## Minimum direct gap of ZnS (wurtzite) against shear strain between [1-100] and [0001], aiming for a target value

We want the shear strain between [1-100] and [0001] that brings the minimum direct gap of ZnS (wurtzite) to 3.963 eV, give or take 0.007 eV. Calculations with HISS, run in the unnamed code, are used to find it. Only 0, +2.25, +4.5 and +6.75 % are on offer as run settings.

At +4.5 % the calculation returns 3.913 eV. That is too low, and one run does not show which way to go, so a second run is made at +6.75 %. It gives 3.852 eV. On a straight line through the last two results, the target would lie at about +2.7 %. The nearest setting to hand is +2.25 %. It gives 3.965 eV. This meets the target of 3.963 eV to within the tolerance, and the search ends.

Full list of runs, earliest at the top:

\begin{tabular}{lr}
\hline
strain (\%) & minimum direct gap (eV) \\
\hline
4.5 & 3.913 \\
6.75 & 3.852 \\
2.25 & 3.965 \\
\hline
\end{tabular}